The goal is a mean nearest-neighbour distance of 2.70 Å, within 0.01 Å, for LiBr (rock salt). The setting to adjust is the pressure, and each run uses rSCAN in GPAW. Runs can only be set up at the following settings: 0, 1.5, 3 and 6 GPa.

A first calculation at 0 GPa yields 2.74 Å. So far the result is too high, and it is known that pressure usually brings the atoms closer together. The search therefore continues with 1.5 GPa and obtains 2.70 Å. The target of 2.70 Å is now met within the tolerance, and the search is complete.